Log: screening crystals that contain tantalum by formation energy

Question for this entry: which of the 13 crystals that contain tantalum reaches a formation energy of -0.71 eV/atom (within 0.10 eV/atom)? Each candidate gets its own r2SCAN+rVV10 calculation in the unnamed code. For each candidate I already have the mean atomic mass:

| candidate | structure | mean atomic mass (u) |
|---|---|---|
| TiTaNb2C4 | P2/m | 57.83 |
| LuTaO4 | Pc | 69.99 |
| Ba2TaRuO6 | Fm-3m | 65.27 |
| TaPt2S6 | C2/m | 84.83 |
| Ti5Ta | P-62m | 70.05 |
| TaW3Te4Se4 | P3m1 | 129.90 |
| Ta3VO10 | Amm2 | 53.84 |
| Ta8Nb2B5 | C2/m | 112.50 |
| TiTaTe2Se2 | P-6m2 | 106.99 |
| TaWC | P3m1 | 125.60 |
| TaPdSi | P-62m | 105.15 |
| Mg2TaAlO6 | Fm-3m | 35.25 |
| TaAlO4 | Cmc2_1 | 45.32 |

Earlier results for crystals that contain tantalum show that those with a higher mean atomic mass mostly have a higher formation energy. I use this to choose the next candidate. Starting with TaWC, I get a formation energy of -0.40 eV/atom. Too high. I moved to Ta8Nb2B5, whose mean atomic mass is lower (112.50 u), and got -0.41 eV/atom. That is too high, so next is a crystal with a lower mean atomic mass: TaPdSi, at 105.15 u. It gives -0.56 eV/atom. To bring the value down I chose TaPt2S6, whose mean atomic mass of 84.83 u is lower. Its result is -0.68 eV/atom. Close enough to -0.71 eV/atom. This is the one.